## The density of states near the Fermi level of MnNiAs (half-Heusler) and the thickness of a film with (110) faces needed to reach a given value

Using PBE in Quantum ESPRESSO 7.5, we search for the thickness of a film with (110) faces at which the density of states near the Fermi level of MnNiAs (half-Heusler) equals 0.48 states/eV per atom to within 0.01 states/eV per atom. Here the choice is limited: a run can be performed at 4, 6, 8 and 10 Å, and at no other setting.

We begin at 4 Å, where the calculation yields 0.69 states/eV per atom.
The first run was made at one end of the range of settings, and its value came out too high. Only settings on one side of it are left to try, so we turn next to 6 Å, which gives 0.47 states/eV per atom.
The result therefore lies close enough to the target of 0.48 states/eV per atom, and we stop after two runs.